We want the biaxial strain in the (100) plane at which ZnAlRe2Mo2 (Cm) has a volume per atom of 14.878 Å³, give or take 0.020 Å³. To find it we run PBEsol calculations with VASP 6.6.1. Now, runs can be done at 0, +1.2, +2.4 and +3.6 %, but not at any other setting.

First we try 0 %. That gives 14.589 Å³. What we have so far is too low. Physics helps here: stretching a crystal usually gives it more volume. Following that, the next setting is +2.4 %, and it gives 14.886 Å³. That is close enough, and with two runs made the search is finished.